### A prescribed density for Ag (hcp) and the share of Ag replaced by Cu required to reach it

Calculations with SevenNet-0, performed with SevenNet, are used to establish at which share of Ag replaced by Cu the density of Ag (hcp) comes to 9.9 g/cm³ within 0.1 g/cm³. The settings open to calculation are restricted to 0, 25, 50, 87.5 and 100 %.

A first calculation is made at 25 %, giving 9.7 g/cm³. The result lies below the target, and one run does not indicate the direction of change. A second run is therefore made at 0 %, giving 9.9 g/cm³. This value lies within the tolerance of the target, so the search is concluded after two runs.